The search covers 12 crystals that contain aluminium, looking for a minimum direct gap of 1.504 eV with a tolerance of 0.100 eV. Each candidate is calculated separately with PBEsol+D3 in GPAW 26.7.0. The crystal structures had been relaxed beforehand with r2SCAN.

The search can draw on the mean atomic mass, which is known for every candidate:

| candidate | mean atomic mass (u) |
|---|---|
| Al2SiO5 (Cmcm) | 20 |
| InAlSb2 (R3m) | 96 |
| Ga3AlN4 (Cm) | 37 |
| Al2SbP (R3m) | 52 |
| AlAgSeS (I2_12_12_1) | 61 |
| AlIn3AsP3 (P3m1) | 67 |
| Ga3AlAs4 (Cm) | 67 |
| MgAl2C2 (P-3m1) | 20 |
| InAlN2 (I-42d) | 42 |
| AlP (wurtzite) | 29 |
| AlInP2 (I-42d) | 51 |
| AlInAs2 (I-42d) | 73 |

The choice is guided by earlier results for crystals that contain aluminium: in these, a higher mean atomic mass mostly comes with a smaller minimum direct gap. Al2SbP comes first and gives 0.383 eV. The value is too low, which points to a lower mean atomic mass. The next candidate, AlP at 29 u, gives 2.329 eV. Following a straight line through the two latest results, the target lies at a mean atomic mass near 39 u, so Ga3AlN4 (37 u), the nearest remaining candidate, is tried and gives 2.466 eV. Ga3AlN4 does not follow the rule of thumb, since its result lies further from the target. Factors besides the mean atomic mass play a part, and the search continues. The next candidate, AlInP2, has a higher mean atomic mass of 51 u, chosen because the last result was too high. Its result is 1.569 eV. With this result the crystal sought is found, and no further candidates are examined.